We search 9 crystals that contain magnesium for one with a transverse speed of sound of 1.727 km/s to within 0.060 km/s, running PET-OMat-S calculations in UPET one candidate at a time. From earlier calculations we already know the mean nearest-neighbour distance of each candidate:

```
candidate            mean nearest-neighbour distance (Å)
MgZn3Te2SeS (Pm)                                  2.5038
MgHgSe2 (P3m1)                                    2.6360
Mg4SnTeSe4 (R3m)                                  2.8089
Mg2Cd2Te3S (Pmm2)                                 2.6745
Mg2SnO4 (Pbam)                                    2.0556
MgTe (R3m)                                        2.8191
Mg2HgTe3 (Imm2)                                   2.8302
MgMn6Ga3As3 (P-6m2)                               2.5541
MgNi2Sn (Heusler)                                 2.6696
```

For crystals that contain magnesium, earlier results suggest a simple guide: a larger mean nearest-neighbour distance usually comes with a lower transverse speed of sound. The first candidate is MgMn6Ga3As3, with a transverse speed of sound of 3.218 km/s. Too high. We move to Mg2HgTe3, whose mean nearest-neighbour distance is larger at 2.8302 Å, and get 1.504 km/s. A straight line through the last two results puts the target at a mean nearest-neighbour distance of about 2.7943 Å. Of the crystals left, Mg4SnTeSe4 comes nearest, at 2.8089 Å, and gives 2.656 km/s. We need to come down, so we try a larger mean nearest-neighbour distance: MgTe at 2.8191 Å, which gives 1.727 km/s. MgTe gives 1.727 km/s, which meets the target of 1.727 km/s. We needed four runs to get there.